Using MACE-MPA-0 in MACE, the density was computed candidate by candidate to find, among 10 crystals that contain germanium, one at 3.9 g/cm³ within 0.2 g/cm³. The following table contains the mean atomic mass of all candidates, which was known in advance.

```
candidate	mean atomic mass (u)
MnPdGe (P-62m)	78.00
GeSnS4 (I-4)	53.26
Ge4TeS3 (Pm-3m)	64.29
GeSnSe2 (R-3m)	87.32
CaGeBC (P4/nmm)	33.88
ZrHfTiGeO8 (P2)	43.18
Hf2SiGe (Pmmm)	114.42
SiGe2Pb (P-4m2)	95.14
Si7Ge2C (Cm)	35.39
GeSb (NiAs type)	97.19
```

For crystals that contain germanium, earlier results indicated that the density was mostly higher when the mean atomic mass was higher. The choice of candidates followed this trend. The calculation for GeSnSe2, the first candidate, yielded 5.8 g/cm³. To lower the result, we selected Ge4TeS3, whose mean atomic mass of 64.29 u was lower, and obtained 4.8 g/cm³. A linear estimate based on the last two results gave a mean atomic mass of about 43.56 u. The candidate ZrHfTiGeO8, with 43.18 u, was closest and resulted in 5.6 g/cm³. With ZrHfTiGeO8, the result moved in the wrong direction, which indicated that the mean atomic mass was not all that counted. Further candidates were calculated. As the result was too high, CaGeBC followed, with a lower mean atomic mass of 33.88 u. It gave 3.8 g/cm³. The result met the target of 3.9 g/cm³ within the tolerance, and this crystal was taken as the one sought.